The share of Ge replaced by Sn is varied for Si5Ge3C4 (Pm). The aim is a lattice parameter c of 11.5455 Å, with a tolerance of 0.0200 Å. VASP computes each run with r2SCAN. Only the following settings can be computed: 0, 33.3, 66.7 and 100 %.

We start at 66.7 %. The result is 11.4329 Å. The value lies below the target. The direction is not yet known. So we try 0 %, which gives 11.1782 Å. The linear estimate from the last two runs is about 96 %. We run the nearest setting, 100 %. The result is 11.5387 Å. This matches the target of 11.5455 Å within the tolerance. The search ends after three runs.